Search among 10 crystals that contain oxygen for a volume per atom of 10.9 Å³, tolerance 0.4 Å³. Each candidate run separately with r2SCAN in GPAW.

Mean atomic mass for all candidates, known beforehand:

```json
[
  {"candidate": "ScBiO3", "structure": "R3c", "mean atomic mass (u)": 60.4},
  {"candidate": "SrZrO3", "structure": "cubic perovskite", "mean atomic mass (u)": 45.4},
  {"candidate": "SnO2", "structure": "I4_1/amd", "mean atomic mass (u)": 50.2},
  {"candidate": "K3AuO", "structure": "Pm-3m", "mean atomic mass (u)": 66.1},
  {"candidate": "LaLuAl2O6", "structure": "R32", "mean atomic mass (u)": 46.4},
  {"candidate": "TiGe4SnO12", "structure": "C2", "mean atomic mass (u)": 36.1},
  {"candidate": "VCdO3", "structure": "Cmmm", "mean atomic mass (u)": 42.3},
  {"candidate": "Ba2SnO4", "structure": "I4/mmm", "mean atomic mass (u)": 65.3},
  {"candidate": "RbO", "structure": "P6_3/mmc", "mean atomic mass (u)": 50.7},
  {"candidate": "MgGeO3", "structure": "R-3c", "mean atomic mass (u)": 29.0}
]
```

For crystals that contain oxygen, a higher mean atomic mass mostly goes with a larger volume per atom. That is from earlier results. We use it to pick the next candidate. First candidate: SnO2. Volume per atom: 13.5 Å³. Over target, so lower mean atomic mass next. Candidate SrZrO3, mean atomic mass 45.4 u. Result: 14.2 Å³. Result for SrZrO3 went the wrong way. Mean atomic mass alone does not decide it. Continuing. Over target, so lower mean atomic mass next. Candidate TiGe4SnO12, mean atomic mass 36.1 u. Result: 13.2 Å³. The value is too high. With a lower mean atomic mass of 29.0 u, MgGeO3 is next and gives 10.9 Å³. This is the crystal we were looking for. The search ends.